For Al5GaAs3P3 (Cm), the biaxial strain in the (001) plane is varied until the density reaches 3.192 g/cm³, within 0.005 g/cm³. Each value comes from PBE in VASP. Only the settings -1, 0, +1 and +2 % are available for runs.

We start at 0 % and obtain 3.261 g/cm³. Stretching a crystal usually lowers its density. With the value so far too high, the search continues at +2 %, which yields 3.190 g/cm³. The result lies within the tolerance, and the search ends after two runs. By interpolation, the setting for exactly 3.192 g/cm³ is about +1.94 %.